In this protocol the strain along [001] under uniaxial stress is varied until the mean nearest-neighbour distance of Sr3Ti2SnO9 (P4/mmm), calculated with rigid-ion Morse in LAMMPS, matches 2.1161 Å within 0.0007 Å. Only the settings -2.4, -1.6, -0.8 and 0 % are admissible in the runs, which means that the search proceeds over these values alone.

Starting at -0.8 %, we obtain 2.1245 Å. As the current result is too high and stretching a crystal usually moves its atoms apart, the search continues on the side this indicates, with -1.6 %. That run gives 2.1201 Å. A linear estimate based on the two latest runs puts the target near -2.33 %. Running at -2.4 %, the nearest available setting, we obtain 2.1159 Å. After three runs, the setting -2.4 % gives 2.1159 Å and so meets the target of 2.1161 Å.